Goal: a band gap of 0.30 eV, within 0.06 eV. Candidates: 9 crystals of space group I-42m that contain phosphorus. Method: LDA in GPAW 26.7.0, one candidate per run. We already know the volume per atom of every candidate from earlier calculations. Here they are.

| candidate | volume per atom (Å³) |
|---|---|
| NaAg2PS4 | 20.872 |
| In4SbP3 | 26.566 |
| Al3InP4 | 21.080 |
| In4As3P | 26.530 |
| Al4As3P | 21.778 |
| NiSi3P4 | 16.967 |
| In4BiP3 | 27.143 |
| Ga4As3P | 21.733 |
| In4AsP3 | 25.260 |

Earlier results for crystals of space group I-42m that contain phosphorus show that a larger volume per atom mostly goes with a smaller band gap. This guides the choice. We calculate Al3InP4 first. It gives 1.52 eV. This is too high. So the next crystal should have a larger volume per atom. We take In4SbP3, with volume per atom 26.566 Å³. It gives 0.21 eV. A straight line through the last two results reaches the target at a volume per atom near 26.189 Å³. The closest candidate still left is In4As3P (26.530 Å³), which gives 0.00 eV. For In4As3P, the value moved the wrong way. The volume per atom alone does not decide the result. We continue. Since the result is too low, we choose a crystal with a smaller volume per atom. This is In4AsP3, at 25.260 Å³. Its result is 0.35 eV. The result is within the tolerance of the target. We have found the crystal.